Using GPAW 26.7.0 at the PBEsol level, we search for the pressure that brings the volume per atom of ZrWN2 (P4/mmm) to 10.66 Å³ within 0.01 Å³. The accessible settings are limited to 0, 1.5, 3 and 4.5 GPa.

A first calculation at 0 GPa returns 10.76 Å³. Physical reasoning sets the next step: pressure lowers the volume per atom. As the value is too high, the search continues at 1.5 GPa and obtains 10.71 Å³.

A straight line through the last two runs reaches the target near 3.0 GPa. The nearest available setting, 3 GPa, gives 10.66 Å³. This value is within the tolerance, and the search stops here after three runs.